For Ga7P5N2 (R3m), the aim was to find the biaxial strain in the (0001) plane at which the density reaches 4.480 g/cm³, to within 0.005 g/cm³. The calculations were made with PBEsol in VASP 6.6.1. As it stands, we can compute results at 0, +0.5, +1 and +1.5 % and at no other settings.

At +0.5 %, the first calculation gave 4.513 g/cm³. It is known that stretching a crystal usually lowers its density. As the value was too high, the next run used +1 %, and the result was 4.479 g/cm³. With this result the target is met within the tolerance, after two runs. Interpolating between the runs, exactly 4.480 g/cm³ would be reached at about +0.985 %.